Task: find the pressure that gives Ba2SrO3 (Cmcm) a maximum zone-centre phonon frequency without LO shift of 447.9 cm⁻¹, within 2.0 cm⁻¹. The answer comes from PBEsol calculations done in the unnamed plane-wave code. The available settings are 0, 1.5, 3, 4.5 and 6 GPa, and no others can be run.

The first setting is 0 GPa, and it gives 442.7 cm⁻¹. The first run used a setting at one end of the range, and its result was too low. Only settings on one side of it remain. The next run uses 3 GPa and gives 460.4 cm⁻¹. By a linear estimate from the last two runs, the target lies at about 0.9 GPa. The next run uses the nearest setting, 1.5 GPa, and gives 451.8 cm⁻¹. The target of 447.9 cm⁻¹ lies between the results for 0 GPa and 1.5 GPa, which are neighbouring settings. Neither result is within the tolerance. The closer one is 1.5 GPa, with 451.8 cm⁻¹. A straight line between the two results reaches the target at about 0.9 GPa.